Finding the pressure that gives SnS2 (P6_3mc) the wanted refractive index at 589 nm

At which pressure does the refractive index at 589 nm of SnS2 (P6_3mc) come to 4.04, within 0.04? Calculations with rev-vdW-DF2 in VASP answer this. The settings that can be run are 0, 2, 4, 6 and 8 GPa, and nothing in between.

The first run, at 6 GPa, gives 4.22. The value is too high. One run alone does not tell the direction, so we try 2 GPa next and get 3.86.

Drawing a straight line through the last two results gives an estimate of about 4.0 GPa. We run at 4 GPa, the nearest available setting, and get 4.06. That is close enough to 4.04 to lie within the tolerance, so the search stops after three runs.